Screening films that contain iron by net spin moment per atom

Our target is a net spin moment per atom of 0.746 μB, within 0.060 μB, among 11 films that contain iron. The net spin moment per atom is calculated one crystal at a time with PBEsol in GPAW. For reference, these are the densities of states near the Fermi level of the candidates from earlier calculations.

| candidate | crystal structure | film | DOS within 0.2 eV of the Fermi level (states/eV per atom) |
|---|---|---|---|
| FeNi(11-20) | R-3m | 8.7 Å | 1.06 |
| MnFe2Co(110) | P4/mmm | 5.9 Å | 1.26 |
| MnFeCoPt(110) | P4mm | 8.0 Å | 0.91 |
| V2FeRu(110) | P4/mmm | 6.2 Å | 1.09 |
| FeNi3(100) | Pmmn | 4.0 Å | 1.26 |
| MnFeNi2(110) | Pmmm | 8.1 Å | 1.26 |
| TiFeRu2(110) | – | 9 Å, Fe at the surface | 0.80 |
| FeGe(10-10) | P6/mmm | 5.7 Å | 0.68 |
| FeSn2(101) | I4/mcm | 4.1 Å | 0.64 |
| NbFeO4(100) | Cmmm | 9.8 Å | 0.47 |
| Fe2Ni3Pt(110) | P4/mmm | 7.3 Å | 1.11 |

We can use a trend from earlier results. For films that contain iron, the net spin moment per atom is mostly larger where the density of states near the Fermi level is higher.

Our first calculation, for MnFe2Co(110), gives 2.208 μB. That is too high, so next we take a crystal with a lower density of states near the Fermi level: FeGe(10-10), whose density of states near the Fermi level is 0.68 states/eV per atom. It gives 0.898 μB. By a linear estimate, the target should sit at a density of states near the Fermi level near 0.61 states/eV per atom. So we try FeSn2(101), whose density of states near the Fermi level of 0.64 states/eV per atom is closest, and obtain 0.725 μB. Close enough to 0.746 μB. This crystal is the one we were after.